The goal is a volume per atom of 36.4 Å³ for InSb (wurtzite), with a tolerance of 0.1 Å³. We vary the biaxial strain in the (10-10) plane and calculate each case with PBE in CP2K. The choice is restricted. Runs are possible at -1, 0, +1 and +2 %, and not at values in between.

We start at +1 %. The result is 37.3 Å³. Here the result is too high. Since stretching a crystal usually gives it more volume, we can tell where to look rather than guess. The next run uses 0 %, and it yields 36.8 Å³. A straight line through the last two runs reaches the target at about −0.8 %. The nearest available setting is −1 %, which gives 36.4 Å³. That value is near enough to the target, so we stop after three runs.